Here the candidates are 13 crystals of four elements, and the target is a transverse speed of sound of 3.7 km/s within 0.1 km/s. We compute it with PET-OMat-S in UPET 0.3.1 for one crystal at a time. From earlier calculations we have the following values of volume per atom for the candidates.

```
candidate    structure  volume per atom (Å³)
Al4In2As5P          Cm                 24.85
Ca3Ag3AsP2         P-6                 20.75
Si5Ge4PbC2          Cm                 19.02
CuGe2Te2Se        Imm2                 25.93
Al4NiPt2Ru        Cmmm                 13.69
MnZnSn2O6           R3                 12.27
BaZrPI             R3m                 29.64
In4Sb2AsP        P-42m                 32.15
HfTi3Si4Ge4         C2                 15.69
Mg2HgTe2Se       I-4m2                 32.53
Al3CoNiRh         P4mm                 12.43
BaSrLi2Bi2       P-3m1                 31.87
Zr2Ti3MoN6          Cm                 10.60
```

In earlier work on crystals of four elements, crystals with a larger volume per atom mostly had a lower transverse speed of sound. We rely on this trend, within crystals of four elements, to pick the next candidate.

The first calculation, for Si5Ge4PbC2, gives 3.4 km/s.

With the value too low, the next choice is HfTi3Si4Ge4, which has a smaller volume per atom of 15.69 Å³ and gives 3.7 km/s.

That makes it the crystal we set out to find.